The task is to find the share of Te replaced by Se at which NaSc2AgTe4 (P4/mmm) has a lattice parameter a of 5.60 Å, to within 0.02 Å. Calculations with r2SCAN, performed in the unnamed plane-wave code, provide the answer. Only the settings 0, 25, 50, 75 and 100 % can be used in the calculations.

A first calculation is made at 0 %. The result is 6.01 Å. An initial value above the target, obtained at the limit of the range, left settings on only one side to try. Next was 50 %: 5.71 Å.

From the last two runs, a linear estimate gives about 68 %. The next run is made at 75 %, the setting closest to it, with the result 5.65 Å. The last two runs suggest, by a linear estimate, a setting of about 96 %. The closest one available is 100 %, and it yields 5.59 Å. With 5.59 Å at 100 %, the target is met.